## Screening crystals that contain nitrogen for a chosen value of the effective hole mass

The question here is which of 9 crystals that contain nitrogen has an effective hole mass of 0.404 mₑ, within 0.010 mₑ. The effective hole mass is calculated for one candidate at a time with WC in FLEUR. The crystal structures had been relaxed beforehand with PBE. For each candidate, the minimum direct gap is already known from earlier calculations and is given in the following table.

```
candidate,minimum direct gap (eV)
Y6ScInN8 (P2/m),0.459
Sc2AlInN4 (P3m1),1.591
ZnSiN2 (P3m1),0.625
YSc2InN4 (I-4m2),0.734
ScAl2GaN4 (P4mm),0.729
YSc2InN4 (P2/m),0.753
YAlN2 (P3m1),2.482
Y2ScInN4 (I4/mmm),0.439
YInN2 (I4_1/amd),1.214
```

Within crystals that contain nitrogen, earlier results show that the effective hole mass is mostly larger where the minimum direct gap is larger. This tendency guides the selection. First, ScAl2GaN4 is calculated, giving an effective hole mass of 0.311 mₑ. Next comes YSc2InN4 (P2/m), chosen for its larger minimum direct gap of 0.753 eV because the last result was too low, and it yields 0.405 mₑ. The tolerance is satisfied, which identifies this crystal as the one the search was looking for.